SbI3 (R-3): the pressure needed for a wanted volume per atom

The aim is to find the pressure at which SbI3 (R-3) has a volume per atom of 31.49 Å³, to within 0.40 Å³. I use PBE+D3(BJ) in VASP 6.6.1. Available settings: 0, 2, 4 and 8 GPa. Calculations at other settings are not possible.

I start at 0 GPa and obtain 40.31 Å³. So far the result is too high. Because pressure lowers the volume per atom, the next run used 4 GPa. It gives 34.06 Å³.

Since the last step helped but did not suffice, I go further, to 8 GPa, and obtain 31.32 Å³. The value is close enough to 31.49 Å³, so I end the search after three runs. An interpolation between the runs places exactly 31.49 Å³ near 7.75 GPa.